We want the share of Zn replaced by Hg at which ZnS (zinc blende) has a longitudinal speed of sound of 3.852 km/s, give or take 0.080 km/s. The runs below use PBEsol in Quantum ESPRESSO. The choice is limited to 0, 25, 50, 75 and 100 %, so any answer has to be one of those.

I started at 0 %, which gives 5.460 km/s. Too high on the first try, and that try was already at one end of the range. So the remaining candidates all lie on one side, and the next run uses 25 %, giving 4.583 km/s. Fitting a straight line to the last two runs suggests 46 %. The closest setting on offer is 50 %, and the result is 4.010 km/s.

The last step helped but fell short, so the next run goes further, to 100 %. The result is 3.266 km/s. Since 50 % and 100 % bracket the target, I tried 75 %, which lies between them. That gives 3.586 km/s. Neither 50 % nor 75 % is within the tolerance, although the target of 3.852 km/s sits between their results and no setting lies between them. The closest result belongs to 50 %: 4.010 km/s. A linear estimate places the target at about 59 %.